# Finding the pressure at which NiCu2Sn (F-43m) reaches a target Fermi velocity

The aim of this part is to find the pressure at which the Fermi velocity of NiCu2Sn (F-43m) reaches 8.59 ×10⁵ m/s, to within 0.03 ×10⁵ m/s, using PBE calculations in VASP 6.6.1. Only the settings 0, 5, 10 and 15 GPa were available for the runs.

At 0 GPa, the first calculation gives 8.33 ×10⁵ m/s. A value below the target was obtained in the first run, which used a setting at one end of the range. The search is therefore continued on the one remaining side, with 10 GPa. The result is 8.83 ×10⁵ m/s. The last two runs give a straight line that meets the target at roughly 5.2 GPa, and the run at the closest available setting, 5 GPa, gives 8.61 ×10⁵ m/s. As this falls within the allowed deviation from 8.59 ×10⁵ m/s, the search stopped here, having taken three runs in total.